The question for this part of the work was which of 12 crystals of space group C2 reaches a Debye temperature of 472 K, within 10 K. We answered it with MACE-MPA-0+D3(BJ) calculations in MACE, one candidate after another.

The mean nearest-neighbour distance of each candidate is known from earlier calculations and is listed in the table below.

```
candidate      mean nearest-neighbour distance (Å)
LaAlSi2O7                                    1.716
Al3AsP2O12                                   1.619
La4SeSO12                                    1.936
Si3SnO8                                      1.657
Y2TaNbO8                                     1.976
AlGa5Sb4As2                                  2.529
LiCuAg6O4                                    2.058
MgSc3HfIn3O12                                2.010
Zn2Sn2As3P                                   2.445
InAgTeS                                      2.607
Na2Al2SeS3                                   2.396
Zr3Hf3Si2O16                                 1.891
```

Within crystals of space group C2, earlier results show the mean nearest-neighbour distance and the Debye temperature moving in opposite directions for the most part, with a larger mean nearest-neighbour distance mostly meaning a lower Debye temperature, and this informed the order of the search. We began with InAgTeS and obtained a Debye temperature of 146 K. The result was too low. We therefore chose a candidate with a smaller mean nearest-neighbour distance, LaAlSi2O7 with 1.716 Å, and obtained 595 K. A linear estimate from the latest two points places the target at a mean nearest-neighbour distance of about 1.960 Å, and Y2TaNbO8, whose mean nearest-neighbour distance of 1.976 Å is closest among those left, gave 468 K. This is the crystal that was sought, so the search ended here after three runs.